The target was a density of 5.213 g/cm³ for MgZn4O5 (I-4m2), with a tolerance of 0.010 g/cm³, and the setting to find was the pressure. All runs used PBEsol in VASP. The set of settings open to calculation was 0, 2.5, 5 and 7.5 GPa, and nothing else.

At 0 GPa, the first result was 5.128 g/cm³.
Since pressure raises the density and the current value was too low, the next run went to 5 GPa. That run gave 5.301 g/cm³.
The last two runs, joined by a straight line, pointed to about 2.5 GPa. The closest setting I could use was 2.5 GPa, and it gave 5.217 g/cm³.
That matched the target of 5.213 g/cm³ within the tolerance, so I stopped.